The question for GaAlN2 (Cm) is which biaxial strain in the (100) plane puts its band gap at 2.95 eV, allowing 0.02 eV either way. We find out with PBEsol calculations in Quantum ESPRESSO 7.5. The settings available for the runs were -2, -1, 0, +1 and +2 %, and no others.

Our first run is at -1 %, and it comes out at 2.99 eV. Since the value is too high and one run leaves the direction open, we add a run at +1 %, giving 2.81 eV. The target lies between the results at -1 % and +1 %, so we try 0 %, which lies between them. It gives 2.95 eV. The result is within the tolerance, so the search is complete after three runs in total.

All of the runs described above are gathered in the table that follows, in the order they were made.

| strain (%) | band gap (eV) |
|---|---|
| -1 | 2.99 |
| 1 | 2.81 |
| 0 | 2.95 |